Which pressure gives CaF2 (fluorite) an elastic constant C12 of 80 GPa? A result within 3 GPa counts as a hit. Runs are made with PBEsol in VASP. The runs are limited to 0, 4, 8 and 16 GPa.

The first run is at 0 GPa. It gives 48 GPa.

The first run used the setting at one end of the range, and its result was too low. Only settings on one side of it are left. The next run uses 4 GPa. It gives 64 GPa.

By a straight line through the last two points, the target lies at about 8.0 GPa. We run at 8 GPa, the nearest setting. This gives 80 GPa.

This result matches 80 GPa within the tolerance. So the search is complete.